Which shear strain between [0001] and [1-100] gives GeSnTeSe (R3m) a minimum direct gap of 0.373 eV? The tolerance is 0.007 eV. Runs with PBE in VASP settle this. The permitted settings are 0, +1.12, +2.25 and +3.38 %. Runs at other settings are not possible.

A first calculation at 0 % yields 0.426 eV.
The opening run used the extreme setting at one end. Its value lay above the target. The remaining candidates all lie on one side of it. Of these, +2.25 % comes next. It yields 0.331 eV.
A straight line through the two latest points reaches the target at roughly +1.3 %. The setting +1.12 % comes closest. The run there gives 0.378 eV.
This value counts as a match for the target of 0.373 eV. The search ends here.